For YSc2In2N5 (R3m), which biaxial strain in the (0001) plane brings the band gap to 0.94 eV, within 0.02 eV? We calculate it with PBE, using VASP. Any run has to use one of -3, -1.5, 0, +1.5 and +3 %. Settings in between are not available.

At 0 % the result is 1.25 eV. This is above the target, and one run is not enough to know which way to move. At −1.5 % the result is 1.10 eV. A straight line through the last two runs reaches the target at about −3.1 %. The nearest available setting is −3 %, and it gives 0.93 eV. That lands within the tolerance around the target 0.94 eV, and we stop.